To establish the share of Be replaced by Zn at which the Poisson's ratio of BeCu (CsCl type) equaled 0.3788 to within 0.0020, a series of PET-OMAD-S calculations was run in UPET 0.3.1. Only the settings 0, 33.3, 66.7 and 100 % were available for the calculations.

The first run, at 33.3 %, gave 0.3234.
The first value was too low. To find the direction of change, a run at 66.7 % was added, yielding 0.3783.
The result was accordingly accepted as matching the target of 0.3788, and the search was stopped.